Candidates: 12 crystals of three elements. The maximum zone-centre phonon frequency without LO shift of each is calculated in turn with PBE in the unnamed code until one reaches 782.60 cm⁻¹ within 30.00 cm⁻¹. The table below gives the mean atomic mass of every candidate, which is known beforehand.

```
candidate  structure  mean atomic mass (u)
YScGe         I4/mmm                 68.83
Ga2PN          P-4m2                 46.11
Al3Ga5N8        P3m1                 33.85
Fe2CoSi       P4/mmm                 49.68
TiMoN2      P6_3/mmc                 42.96
TiSiO4         F-43m                 23.32
LuScO3        I4/mcm                 53.58
YGa3N4            Cm                 44.26
Al2BN3          P3m1                 17.80
Ni3HgO4        Pm-3n                 55.08
Si7Ge4Sn          Cm                 50.49
Si5GeSn2          Cm                 56.31
```

Within crystals of three elements, earlier results link a higher mean atomic mass to a lower maximum zone-centre phonon frequency without LO shift in most cases. The selection relies on this.

Fe2CoSi is calculated first. Its maximum zone-centre phonon frequency without LO shift is 342.21 cm⁻¹. Since the value falls short of the target, TiSiO4 is chosen next for its lower mean atomic mass of 23.32 u. Result: 1051.56 cm⁻¹. Joining the last two results by a straight line gives a mean atomic mass of roughly 33.31 u for the target. The closest candidate left is Al3Ga5N8, with 33.85 u. It gives 787.02 cm⁻¹. This crystal meets the target of 782.60 cm⁻¹ within tolerance. The search ends after three runs.